### A crystal with the wanted minimum direct gap among crystals of space group R3m

The question was which of these 16 crystals of space group R3m has a minimum direct gap of 0.52 eV, give or take 0.06 eV. I ran the candidates one by one with rev-vdW-DF2 in CP2K.

Earlier calculations give the volume per atom for each candidate:

| candidate | volume per atom (Å³) |
|---|---|
| ScGaO3 | 11.826 |
| GeBi2Te4 | 33.825 |
| WSeS | 19.398 |
| Zn3Cd2SeS4 | 22.980 |
| Ge4SnTe4Se | 28.910 |
| PdSO | 16.310 |
| LiCSN | 20.091 |
| InBN2 | 10.788 |
| LiAlTe2 | 30.039 |
| LuGaO3 | 12.976 |
| ZnCd3Se3S | 27.034 |
| GeSnTe2 | 31.090 |
| Zn2Cd2Te3Se | 31.133 |
| MoSeS | 19.368 |
| SnSeS | 26.112 |
| SiGeP2 | 23.466 |

For crystals of space group R3m, earlier results show a clear trend. A larger volume per atom usually means a smaller minimum direct gap. So I picked candidates with that in mind.

The first run was for WSeS. It gave a minimum direct gap of 1.74 eV. The result was above the target. So I went to a larger volume per atom and chose ZnCd3Se3S (27.034 Å³). That gave 0.56 eV. This one fits, so I stopped here.